The aim was to find, among 8 crystals of space group Pmm2, one whose mean nearest-neighbour distance is 1.85 Å to within 0.02 Å, calculating candidates one after another with SevenNet-l3i5 in SevenNet.

Below, each candidate is shown with its known mean atomic mass.

```
candidate    mean atomic mass (u)
Al2In2Sb3As                 90.48
Zr2HfTiN4                   58.10
MnFe3CoPd3                  75.08
BePbSeS                     81.81
CoNiSi2                     43.45
VMoN2                       43.73
FeNi2Pt                     92.08
SiC                         20.05
```

Among crystals of space group Pmm2, a higher mean atomic mass has mostly gone with a larger mean nearest-neighbour distance in earlier results, and this guides which candidate to try. For FeNi2Pt, the first candidate, the mean nearest-neighbour distance is 2.53 Å. This is too high, so we turned to a crystal with a lower mean atomic mass: CoNiSi2, whose mean atomic mass is 43.45 u, gives 2.35 Å. The result exceeds the target, so the next choice was SiC, with its lower mean atomic mass of 20.05 u. It gives 1.84 Å. The result falls within the tolerance, so this is the crystal the search was looking for.